**Finding a target mean nearest-neighbour distance among crystals of three elements**

Which of 12 crystals of three elements has a mean nearest-neighbour distance of 2.081 Å, within 0.050 Å? The mean nearest-neighbour distance is calculated for one candidate at a time, with CHGNet 0.3.0 in the chgnet package. Known beforehand is the mean atomic mass of each candidate:

<table>
<tr><th>candidate</th><th>mean atomic mass (u)</th></tr>
<tr><td>La2In8Ir (P4/mmm)</td><td>126.2</td></tr>
<tr><td>BaTiO3 (Pm)</td><td>46.6</td></tr>
<tr><td>TiVSi4 (P2/c)</td><td>35.2</td></tr>
<tr><td>YAuSn (half-Heusler)</td><td>134.9</td></tr>
<tr><td>La3InN (Pm-3m)</td><td>109.1</td></tr>
<tr><td>ZnAl2O4 (spinel)</td><td>26.2</td></tr>
<tr><td>SrNi2Ge2 (I4/mmm)</td><td>70.1</td></tr>
<tr><td>KCdI3 (cubic perovskite)</td><td>106.4</td></tr>
<tr><td>NbVSe4 (Cmmm)</td><td>76.6</td></tr>
<tr><td>Al7InN8 (P3m1)</td><td>26.0</td></tr>
<tr><td>NdOF (R-3m)</td><td>59.7</td></tr>
<tr><td>AlB5N6 (R3)</td><td>13.8</td></tr>
</table>

Earlier results for crystals of three elements show a trend. Those with a higher mean atomic mass mostly have a larger mean nearest-neighbour distance. This guides the choice. First up: La2In8Ir, with a mean nearest-neighbour distance of 3.083 Å. The value is above the target. Next is BaTiO3, with a lower mean atomic mass of 46.6 u. It gives 2.062 Å. Close enough. This is the crystal with a result near 2.081 Å, and no more candidates are needed.